Biaxial strain in the (0001) plane needed to reach a target Fermi velocity for AlCu (R-3m)

Using CP2K with optB88-vdW, we look for the biaxial strain in the (0001) plane at which the Fermi velocity of AlCu (R-3m) comes to 9.227 ×10⁵ m/s, to within 0.040 ×10⁵ m/s. Runs are possible only at -3, -2, -1 and 0 %.

The search begins at -1 %, with a result of 9.473 ×10⁵ m/s. One point cannot show which way lowers the value, so a second run is made at 0 %: 9.704 ×10⁵ m/s. A straight line through the last two runs reaches the target at about -2.1 %. The nearest available setting, -2 %, gives 9.228 ×10⁵ m/s. The target of 9.227 ×10⁵ m/s is met within the tolerance, and the search is complete after three runs.